The question is this. At which biaxial strain in the (11-20) plane does the mean nearest-neighbour distance of ZrMoN2 (P-3m1) reach 2.240 Å, within 0.001 Å? Calculations with PBE in Quantum ESPRESSO will answer it. The choice of setting is limited. A run can be made at 0, +0.5, +1 and +1.5 % only.

The search starts at 0 %, which gives 2.227 Å. The current value is too low. We recall that stretching a crystal usually moves its atoms apart. This points to +0.5 % as the next setting, and the calculation gives 2.231 Å. A linear estimate from the last two results points to about +1.63 %. We take the closest setting, +1.5 %, and obtain 2.241 Å. That value falls within the tolerance, and the search stops here.